**Locating a given minimum direct gap among crystals that contain lead**

This entry documents a search among 9 crystals that contain lead for a minimum direct gap of 3.455 eV (tolerance 0.100 eV), evaluating candidates individually with HSE06 in the unnamed plane-wave code. Prior to these calculations, all structures had been relaxed using PBE.

The candidates and their known mean atomic mass are as follows.

| candidate | structure | mean atomic mass (u) |
|---|---|---|
| Ti2SnPb3O9 | P4mm | 65.34 |
| Cs2TlPb3I9 | P-3m1 | 148.93 |
| PbTiO3 | I4/m | 60.61 |
| SrZr2PbO6 | P4mm | 57.33 |
| Pb2SeS | R-3m | 131.36 |
| ZrTiPb2O6 | P4mm | 64.95 |
| SrTi2PbO6 | P4mm | 48.65 |
| ZrSnPb2O6 | Pmm2 | 72.03 |
| SrHf2PbO6 | P4mm | 74.78 |

The choice of candidate is guided by earlier results for crystals that contain lead: where the mean atomic mass is higher, the minimum direct gap is mostly smaller.

The search starts with Cs2TlPb3I9, which gives 2.003 eV. This result is too low. A crystal with a lower mean atomic mass is therefore next. This is Pb2SeS, with a mean atomic mass of 131.36 u. It gives 0.895 eV. Pb2SeS moved the result away from the target, showing that the mean atomic mass is not all that matters. Since the result is below target, PbTiO3 is chosen for its lower mean atomic mass of 60.61 u. It gives 3.676 eV. A linear estimate from the last two results places the target near a mean atomic mass of 66.23 u. The closest remaining candidate is Ti2SnPb3O9, at 65.34 u, which yields 3.486 eV. As the result falls within the tolerance, this crystal is the one the search was for.